**Which of the crystals that contain tin reaches the wanted mean nearest-neighbour distance**

Among 15 crystals that contain tin, the aim is to find a crystal with a mean nearest-neighbour distance of 2.892 Å, within 0.030 Å. Each candidate is calculated in turn, using rev-vdW-DF2 in Quantum ESPRESSO 7.5.

The following table lists the known mean atomic mass of each candidate.

| candidate | structure | mean atomic mass (u) |
|---|---|---|
| MgSn3O4 | Amm2 | 55.55 |
| Sn2SbS2I3 | Cmcm | 100.50 |
| Ge2Sn2AsS2Cl | Pm | 69.65 |
| SnSe2 | CdI2 type | 92.22 |
| SnSe | Cmcm | 98.84 |
| GeSnO3 | R-3 | 47.87 |
| Sn2TeSe | Pmn2_1 | 111.00 |
| Sn4P3 | R-3m | 81.11 |
| SnPb5O8 | P-1 | 91.62 |
| SnPbSeS | P-6m2 | 109.24 |
| Ge2Sn2TeSe2S | Pm | 87.54 |
| MoSnSe2S2 | P3m1 | 72.79 |
| BaSnO2 | P4mm | 72.01 |
| CdSnPCl | P3m1 | 74.39 |
| SnCl2 | Pnma | 63.20 |

Earlier results for crystals that contain tin indicate that a higher mean atomic mass mostly goes with a larger mean nearest-neighbour distance, and the workflow uses this to choose among the candidates.

Starting the search, SnSe2 is calculated first and gives 2.745 Å. With the last result too low, Sn2SbS2I3 is chosen next for its higher mean atomic mass of 100.50 u. Its calculation gives 2.907 Å. This crystal is therefore the one the search was looking for, and the search ends after two runs.